# Finding the strain along the line at right angles to a shortest lattice vector under uniaxial stress at which GaTe (single layer) reaches a target electron affinity

At which strain along the line at right angles to a shortest lattice vector under uniaxial stress does the electron affinity of GaTe (single layer) reach 3.51 eV, within 0.01 eV? This section answers the question with HSE06 calculations in VASP 6.6.1. Structural relaxation preceded these calculations and was performed with PBEsol. Calculations are available only at 0, +1, +2 and +3 %.

Beginning at 0 %, the calculation returns 3.47 eV. A value that is too low at the extreme setting of the range leaves only one direction open. The search continued with +2 % and obtained 3.56 eV. A straight line through the last two runs reaches the target at about +0.9 %. The nearest available setting is +1 %, which gives 3.51 eV. This meets the target 3.51 eV within the tolerance, and no further run is needed.